Question: at which biaxial strain in the (0001) plane does the volume per atom of C (R-3m) reach 8.54 Å³, within 0.04 Å³? Calculations with LDA in GPAW answer it. Only the following settings are available: -2, -1, 0, +1 and +2 %.

The first run is at 0 %. It gives 8.37 Å³. Because stretching a crystal usually gives it more volume and the current value is too low, the next setting to try is +2 %. This yields 8.73 Å³. The last two runs define a straight line. It hits the target near +0.9 %. The run at +1 %, the nearest setting, gives 8.55 Å³. This lies within the tolerance. The search ends.